For ZnPtTeSe (P4/mmm), the strain along [110] under uniaxial stress is sought that yields a uniaxial stress of 2.12 GPa, with a tolerance of 0.50 GPa. Answers are obtained from PBEsol calculations carried out with the unnamed code. The available runs are restricted to settings of -2.4, -1.2, +1.2 and +2.4 %.

The search starts at −1.2 % and returns −2.55 GPa. The current value is too low. As more stretching needs more tensile stress, the appropriate next setting is +2.4 %, for which the calculation returned 4.11 GPa. The straight line through the preceding two runs meets the target at roughly +1.3 %. At the nearest available setting, +1.2 %, the result is 2.17 GPa. The value thus meets the target of 2.12 GPa within the stated tolerance, and the search ends here after three runs.